### AlIn2Se3 (P1): finding the strain along [010] under uniaxial stress that gives the wanted minimum direct gap

Here we look for a strain along [010] under uniaxial stress that brings the minimum direct gap of AlIn2Se3 (P1) to 0.51 eV. The tolerance is 0.01 eV. The runs use rev-vdW-DF2 in Quantum ESPRESSO. Only a fixed set of settings can be run: 0, +1.2, +2.4 and +3.6 %.

The first try is at 0 %, and it gives 0.69 eV.

The first run sat at one end of the settings, and the value was too high. There is nowhere to go but the other way. So the next run uses +2.4 %, which gives 0.51 eV.

At +2.4 %, the value is 0.51 eV. That meets the target of 0.51 eV. It took two runs.